The task is to find, among 8 crystals of two elements, a crystal whose band gap lies within 0.200 eV of 4.105 eV. Candidates are calculated one after the other with WC in PySCF 2.15.1. Before these calculations, the structures were relaxed with PBE.

The candidates are listed below together with their known mean atomic masses.

| candidate | mean atomic mass (u) |
|---|---|
| BN (zinc blende) | 12.4 |
| SiGe (Pmm2) | 50.4 |
| TaN (WC type) | 97.5 |
| NbBi (I4_1md) | 150.9 |
| MgO (rock salt) | 20.2 |
| Ag3Sb (Pmmn) | 111.3 |
| La2O3 (P-3m1) | 65.2 |
| MgO (wurtzite) | 20.2 |

Since earlier results for crystals of two elements show that those with a higher mean atomic mass mostly have a smaller band gap, the mean atomic mass of each candidate offered a guide to where its band gap would lie.

For the first candidate, NbBi, the calculated band gap is 0.000 eV. The result lies below the target. The next candidate therefore has a lower mean atomic mass: SiGe, at 50.4 u, which gives 0.456 eV. With the value too low, a candidate with a lower mean atomic mass follows. BN, whose mean atomic mass is 12.4 u, gives 4.362 eV. With the value too high, a candidate with a higher mean atomic mass follows. MgO (rock salt), whose mean atomic mass is 20.2 u, gives 4.237 eV. The search ends here, as this crystal is the one that was looked for.